**Finding the right strain along [001] under uniaxial stress for the mean nearest-neighbour distance of ZrCo2Si2 (I4/mmm)**

In this part we want to find the strain along [001] under uniaxial stress at which the mean nearest-neighbour distance of ZrCo2Si2 (I4/mmm) reaches 2.352 Å, within 0.001 Å. To answer this we ran calculations with PBEsol in GPAW. The calculations could be done at -1.5, 0, +1.5 and +3 % only.

The first run, at 0 %, gives 2.355 Å. So far the value is too high. We know that stretching a crystal usually moves its atoms apart, so the next step was -1.5 %, which gave 2.352 Å. That lies within the tolerance of the target, so no more runs are needed.